## Selecting from crystals of three elements by effective electron mass

We now ask which of 16 crystals of three elements has an effective electron mass of 0.26 mₑ, within 0.03 mₑ, calculating the effective electron mass for one candidate at a time with PW91 in SIESTA. Earlier calculations provide the band gap for each of the candidates, and we collect these values in the table that follows.

```
candidate             band gap (eV)
Ga4As3P (Cm)                  0.415
AlInO3 (Cm)                   1.785
Mg3CdO4 (P3m1)                1.203
AlBN2 (Cm)                    2.267
NaLiS (half-Heusler)          3.067
Na5I2Cl3 (C2/m)               3.559
Si2CO6 (C222)                 5.941
MgZn4S5 (R3m)                 2.267
Be4CdS5 (R3m)                 1.863
Na3ClO (Pm-3m)                2.119
LiBiTe2 (R-3m)                1.085
GeC2O6 (C222)                 3.623
Al3Sb2As (I-4m2)              0.933
Si3SnO8 (C2)                  3.091
Sc3In2N5 (I4/mmm)             0.397
ZrHfO4 (P-4m2)                4.152
```

Earlier results for crystals of three elements show that those with a larger band gap mostly have a larger effective electron mass, and this guides our choice among the candidates.

Our first choice is LiBiTe2, for which we obtain 0.16 mₑ. As the last result is too low, we pick AlInO3, whose band gap of 1.785 eV is larger, and find 0.24 mₑ. That falls within the tolerance, so the search ends here with this crystal after two runs.